The task is to find, among 11 crystals of space group P2_1/c, one whose band gap is 0.81 eV to within 0.20 eV. Each candidate is calculated in turn with PBE in SIESTA. A relaxation with r2SCAN preceded these calculations and provided the crystal structures.

The mean atomic mass is already known for every candidate, as listed below.

\begin{tabular}{lr}
\hline
candidate & mean atomic mass (u) \\
\hline
ZrO2 & 41.1 \\
HfSnO4 & 60.2 \\
NaHSO4 & 17.2 \\
TaNbO4 & 56.3 \\
IrAs2 & 114.0 \\
NaHSeO4 & 23.9 \\
RbBSe3 & 66.6 \\
BaSnS2 & 80.0 \\
Li2SO4 & 15.7 \\
LaTaO4 & 64.0 \\
HfTiSi2 & 70.6 \\
\hline
\end{tabular}

Since earlier results for crystals of space group P2_1/c show the band gap mostly falling as the mean atomic mass rises, we choose candidates with this in mind.

1. The first candidate is NaHSO4, and its band gap comes out as 5.91 eV.
2. This is too high, so we turn to a crystal with a higher mean atomic mass: BaSnS2, with 80.0 u. It gives 1.70 eV.
3. We are above the target, so we move to IrAs2, with a higher mean atomic mass of 114.0 u. Its result is 0.80 eV.

We have found the crystal we were looking for, which ends the search.